**On the pressure required for a prescribed minimum optical phonon frequency of LiCuS (half-Heusler)**

The question addressed here is at which pressure the minimum optical phonon frequency of LiCuS (half-Heusler) reaches 235.67 cm⁻¹, within 3.00 cm⁻¹. It is answered by r2SCAN+D3(BJ) calculations in the unnamed code. Only the settings 0, 4, 8 and 12 GPa are accessible to the calculations.

The first run, at 0 GPa, gives 168.03 cm⁻¹. The search began at an extreme of the available settings. The value obtained there was too low, which leaves only settings on one side. Of these, 8 GPa is taken next and gives 216.04 cm⁻¹. A linear estimate from the last two runs gives about 11.3 GPa. Since 12 GPa is the nearest available setting, it is used next, yielding 235.03 cm⁻¹. The target, 235.67 cm⁻¹, is thus reached within the tolerance after three runs.